I wanted to find which of 9 crystals of the CsCl type has a maximum atomic spin moment of 2.7 μB, within 0.1 μB, calculating the maximum atomic spin moment for one candidate at a time with LDA in FLEUR. Structural relaxation was done separately, with PBE, before these runs.

For each candidate, the density of states near the Fermi level from earlier calculations is as follows.

\begin{tabular}{lr}
\hline
candidate & DOS within 0.2 eV of the Fermi level (states/eV per atom) \\
\hline
VRu & 1.6 \\
MnAu & 0.7 \\
MnFe & 1.3 \\
CoRu & 1.9 \\
TiAg & 1.5 \\
FeRu & 1.4 \\
CoAg & 1.3 \\
FeCo & 0.9 \\
CoRh & 2.0 \\
\hline
\end{tabular}

For crystals of the CsCl type, earlier results show that a higher density of states near the Fermi level mostly goes with a smaller maximum atomic spin moment, and I choose the next candidate on that basis.

Starting candidate: MnAu, result 3.8 μB.

The result is above the target. Next came CoAg, with a higher density of states near the Fermi level of 1.3 states/eV per atom, which gave 1.7 μB.

From a straight line through the last two results, the target lies at a density of states near the Fermi level of about 1.0 states/eV per atom. The run for FeCo, the nearest remaining candidate at 0.9 states/eV per atom, gave 2.7 μB.

With this result inside the tolerance, I have found the crystal, after three runs.